The task is to find the share of Al replaced by Ga at which Al4SbAs3 (P-43m) has a longitudinal speed of sound of 5.157 km/s, to within 0.050 km/s. The calculations use PET-OMat-S in UPET 0.3.1. Only the following settings are available for runs: 0, 25, 50, 75 and 100 %.

The run at 75 % comes first and gives 4.657 km/s. The value is below the target. With only one run we do not yet know the direction, so we try 50 % and obtain 4.881 km/s.

If the value changes linearly, the target lies at about 19 %. So we take 25 %, the nearest setting, and find 5.123 km/s. The value falls within the tolerance, so no further runs are needed. In all, the search took three runs.